Among 11 crystals that contain yttrium, one is sought whose transverse speed of sound equals 4.917 km/s to within 0.100 km/s. Calculations with r2SCAN in the unnamed plane-wave code are made for a single candidate at a time. The table below lists the known mean atomic mass of each candidate.

\begin{tabular}{lrr}
\hline
candidate & structure & mean atomic mass (u) \\
\hline
Y2O3 & R-3c & 45.2 \\
YNbO4 & P2\_1 & 41.0 \\
Y2S3 & P-3m1 & 54.8 \\
YAl2 & cubic Laves & 47.6 \\
LaYTa2O8 & C2 & 59.8 \\
YBi & rock salt & 148.9 \\
Y2AlN3 & Immm & 41.1 \\
YScAlN3 & P3m1 & 33.8 \\
YSc2N3 & Cmcm & 36.8 \\
YNbO4 & C2/c & 41.0 \\
YAl2N3 & P-3m1 & 30.8 \\
\hline
\end{tabular}

Among crystals that contain yttrium, a higher mean atomic mass has mostly gone with a lower transverse speed of sound in earlier results. This trend is used to choose which candidate to try.

The search starts with YNbO4 (P2_1), which gives 3.708 km/s.

The result lies below the target. The next choice, YAl2N3, has a lower mean atomic mass of 30.8 u and gives 5.072 km/s.

A straight line through the two most recent results gives an estimated mean atomic mass of 32.0 u for the target. YScAlN3, whose mean atomic mass of 33.8 u is the nearest available, gives 4.944 km/s.

The result is within tolerance of the target, which identifies this as the crystal sought.